For BaO (rock salt), we look for the pressure at which the volume per atom comes to 20.99 Å³, allowing a deviation of 0.10 Å³. Each run uses AFQMC in the unnamed plane-wave code. Calculations are available only at the following settings: 0, 2, 4 and 8 GPa.

A first calculation at 0 GPa returns 21.20 Å³. So far the result is too high. We know that pressure lowers the volume per atom. Following that, the next run uses 2 GPa and yields 20.66 Å³. The settings 0 GPa and 2 GPa are neighbours, and the target of 20.99 Å³ lies between their results, yet neither result is close enough. The nearer one is 0 GPa, with 21.20 Å³. A straight line between the two results reaches the target at about 0.8 GPa.